Calculations with MACE-MPA-0 in MACE 0.3.16 are used to locate the biaxial strain in the (0001) plane at which Lu4MgZnPd2 (R-3m) has a volume per atom of 22.338 Å³, within 0.040 Å³. Calculations are available only at -1.2, 0, +1.2 and +2.4 %.

The first run, at 0 %, gives 21.748 Å³. So far the value is too low. It is known that stretching a crystal usually gives it more volume. The next run accordingly used +1.2 % and obtained 22.021 Å³. A linear estimate from the last two runs places the target near +2.6 %. The closest setting that can be used is +2.4 %, and it yields 22.352 Å³. With this result inside the tolerance, the search is complete.

The table that follows gives each run from the preceding description in chronological order.

| strain (%) | volume per atom (Å³) |
|---|---|
| 0 | 21.748 |
| 1.2 | 22.021 |
| 2.4 | 22.352 |